Using r2SCAN in the unnamed plane-wave code, we calculate the elastic constant C11 of 9 crystals of space group P4/nmm that contain oxygen one after the other until one of them comes within 8.00 GPa of 318.25 GPa.

Earlier calculations provide the mean nearest-neighbour distance of every candidate, as summarized in the following table.

| candidate | mean nearest-neighbour distance (Å) |
|---|---|
| LaZnSbO | 2.562 |
| TaPO5 | 1.609 |
| MoO3 | 1.793 |
| BaSrHfSnO6 | 2.222 |
| LaClO | 2.652 |
| NbPO5 | 1.594 |
| WO3 | 1.817 |
| KLaHfO4 | 2.168 |
| BaSrHfTiO6 | 2.157 |

In crystals of space group P4/nmm that contain oxygen, as earlier results show, the elastic constant C11 mostly decreases as the mean nearest-neighbour distance becomes larger. This served as our guide in the search.

The search begins with BaSrHfSnO6. Its elastic constant C11 is 301.49 GPa. Too low, so we move to a smaller mean nearest-neighbour distance. The candidate BaSrHfTiO6 has 2.157 Å and gives 322.93 GPa. This is within the tolerance of the target value, so this crystal is the one we wanted and no further candidates need to be checked.